Which of the crystals that contain aluminium reaches a given volume per atom

To find a crystal with a volume per atom of 16.20 Å³, within 0.80 Å³, candidates from a set of 15 crystals that contain aluminium are calculated one by one. The calculations use PBE in GPAW. The search uses the mean atomic mass of each candidate, already known and given in this table.

| candidate | mean atomic mass (u) |
|---|---|
| AlAg3 (Cu3Au type) | 87.65 |
| MgHfAl2O6 (Imm2) | 35.28 |
| Sc2Ta2Al3GaSi4 (C2) | 59.57 |
| NbAl12 (Im-3) | 32.05 |
| AlGa (CsCl type) | 48.35 |
| CsLaAl2As2 (Pm) | 79.27 |
| Al6CoRh (P-6m2) | 40.47 |
| La2AlFeSe6 (P4/mmm) | 83.45 |
| Sc4AlInIr2 (Pmmm) | 88.26 |
| AlGaIn2As4 (Fmm2) | 78.25 |
| AlGa2As3 (I-4m2) | 65.20 |
| Al4NiRu (R-3m) | 44.62 |
| AlInO3 (P6_3/mmc) | 37.96 |
| Al3InN4 (Cm) | 31.47 |
| Al3InSb4 (Pmm2) | 85.35 |

The choice of candidates is guided by earlier results for crystals that contain aluminium. In these, a higher mean atomic mass has mostly come with a larger volume per atom.

The first candidate is AlGa2As3, and its volume per atom comes out as 23.86 Å³. That is above the target. The next candidate therefore has a lower mean atomic mass: Al4NiRu, at 44.62 u, which gives 16.17 Å³. This crystal meets the target of 16.20 Å³, which ends the search.